The band gap of NaGaTe2 (I4/mcm) as a function of thickness of a film with (101) faces

Calculations with PBEsol in CP2K 2026.2 are used to answer one question: at which thickness of a film with (101) faces does NaGaTe2 (I4/mcm) reach a band gap of 1.07 eV, within 0.02 eV? Not every setting can be computed. The runs are limited to 7.8, 10.4, 13 and 15.5 Å.

Our first run is at 15.5 Å. It yields 0.59 eV. The opening run, at one extreme of the settings, fell short of the target. Because of this, only settings on one side are left. We try 10.4 Å next and obtain 0.85 eV. Still short of the target, we push on in the same direction. At 7.8 Å the value is 1.06 eV. We are now within the tolerance, and the search is complete.

The runs described so far are gathered below. Each row is one run, listed in the order in which it was made.

| thickness (Å) | band gap (eV) |
|---|---|
| 15.5 | 0.59 |
| 10.4 | 0.85 |
| 7.8 | 1.06 |